# Screening of crystals of two elements for a specified density

To determine which of 11 crystals of two elements has a density of 13.518 g/cm³ (tolerance 0.500 g/cm³), successive MS2 calculations were performed in VASP, one candidate at a time. For each candidate the mean atomic mass is already available, and the values are listed below.

\begin{tabular}{lrr}
\hline
candidate & structure & mean atomic mass (u) \\
\hline
ScN & rock salt & 29 \\
HfTi & Cmmm & 113 \\
YGa2 & P6/mmm & 76 \\
Pt3Sn & Cu3Au type & 176 \\
Mg2Ge & antifluorite & 40 \\
TaN & wurtzite & 97 \\
ErAs & rock salt & 121 \\
HfTa & Cmmm & 180 \\
NbB2 & P6/mmm & 38 \\
CaIr2 & cubic Laves & 142 \\
TiIn & P4/mmm & 81 \\
\hline
\end{tabular}

The selection relied on a trend seen in earlier results for crystals of two elements, in which a higher mean atomic mass usually accompanies a higher density.

The first candidate, Mg2Ge, gave a density of 3.122 g/cm³. To raise the value, a candidate with a higher mean atomic mass was selected. Pt3Sn, with 176 u, gave 18.379 g/cm³. Linear estimation from the two most recent results points to a mean atomic mass of about 133 u. Among the remaining crystals, CaIr2, with 142 u, is closest and gave 13.386 g/cm³. This crystal thus satisfies the target of 13.518 g/cm³ and concludes the search.